The aim is to find, among 11 crystals that contain aluminium, a crystal whose minimum direct gap is 1.6 eV to within 0.1 eV. Candidates are calculated one after another using r2SCAN in the unnamed code.

Known values of mean atomic mass for the candidates are listed in the following table.

```
candidate      structure  mean atomic mass (u)
Sc4AlN5             Immm                    28
AlGa2In2P5           R3m                    55
AlI3O9              P6_3                    42
Al3SbAs2           I-4m2                    59
AlGa4InN6             Cm                    42
Al4SbAsP2             Cm                    46
ZnAlInO4             R3m                    39
Ga3AlAs4             R3m                    67
Al2SiO5             C2/c                    20
BaHfAl2O6         P4/mmm                    47
Al3In3Sb2AsP3       P31m                    70
```

Among crystals that contain aluminium, a higher mean atomic mass has in earlier results mostly gone together with a smaller minimum direct gap. The search makes use of this tendency.

The first result, for Al3In3Sb2AsP3, is 0.4 eV. The last value being too low, Al3SbAs2 follows, with a lower mean atomic mass of 59 u. It returns 1.6 eV. This candidate satisfies the target within the tolerance, which completes the search after two runs.